### Finding the thickness of a film with (110) faces that gives InP (zinc blende) a chosen ionisation energy

For InP (zinc blende), the ionisation energy should reach 5.361 eV, within 0.010 eV. The task is to find the thickness of a film with (110) faces at which this happens. Each run is an optB86b-vdW calculation in VASP. The atomic positions and cells were relaxed with PBE beforehand. Results can be computed for 4.2, 8.4, 12.6 and 16.8 Å, but not for any other setting.

I started at 4.2 Å. This gives 5.505 eV.

A value above the target at the end of the range leaves only one direction open. The run with 12.6 Å comes next and gives 5.312 eV.

The target lies between the results at 4.2 Å and 12.6 Å. So the next run is at 8.4 Å, between them. It gives 5.357 eV.

This is within the tolerance. The search is complete.